The task is to find the share of In replaced by Al that brings the Debye temperature of In4As3P (Amm2) to 273 K, within 7 K. Calculations with PBEsol in VASP answer it. We restrict the search to 25, 50, 75 and 100 %, since the setup allows runs at these settings only.

The first result is 410 K, at 100 %. At the outermost setting the first run gives a value that is too high. The remaining candidates all lie on one side, and the next run, with 50 %, gives 310 K.

A straight line through the last two runs reaches the target at about 32 %. The nearest available setting is 25 %, and it gives 278 K. With 278 K at 25 %, we reach the target after three runs.